## Finding a crystal with a set volume per atom among crystals of three elements

There are 13 candidates, all crystals of three elements. The goal is a volume per atom of 26.337 Å³, with a tolerance of 0.800 Å³. Calculations use MACE-MPA-0 in MACE 0.3.16, one crystal at a time. Below, each candidate appears with its known mean atomic mass.

```
candidate  structure  mean atomic mass (u)
YCo4Si         P-6m2                  58.8
VCrPt4          C2/m                 147.2
Hf4PtSi3          Pm                 124.2
LaTeO           Cmce                  94.2
Ga5As3N2          C2                  60.1
TaAlO4         I-4m2                  45.3
Al5InSb6        P31m                  81.7
CrNi6Mo       P2_1/m                  62.5
K3MoI6         Fm-3m                  97.5
KHgO            C2/m                  85.2
Cd3TeS2        P-3m1                  88.2
MgHg3S4         P3m1                  94.3
TaVO5             Pm                  44.6
```

The choice is guided by earlier results for crystals of three elements. There, a higher mean atomic mass usually means a larger volume per atom.

The search starts with K3MoI6. The result is 46.218 Å³.

The result exceeds the target. So the search moves to a lower mean atomic mass, picking TaVO5 (44.6 u). The result is 13.208 Å³.

Fitting a straight line to the last two points gives a mean atomic mass of about 65.6 u. CrNi6Mo, at 62.5 u, is the nearest match left. It yields 11.584 Å³.

CrNi6Mo breaks the rule of thumb. Its result lies further from the target. So the mean atomic mass is not all that counts. With the last result too low, MgHg3S4 follows (mean atomic mass 94.3 u, which is higher), and it gives 26.091 Å³.

This crystal fits the requirement. No further candidates are needed.